### Setting the volume per atom of W3Mo5N8 (Cm) through the biaxial strain in the (001) plane

We search for the biaxial strain in the (001) plane that brings the volume per atom of W3Mo5N8 (Cm) to 10.213 Å³ ± 0.030 Å³. All runs use PET-MAD-S 1.6 in UPET. The choice of setting is limited to -2, -1, 0, +1 and +2 %.

We start at 0 %. The result is 10.107 Å³.

The current result is too low. It is known that stretching a crystal usually gives it more volume. This points to +1 %, which gives 10.231 Å³.

This value is within the tolerance of the target. The search took two runs in total.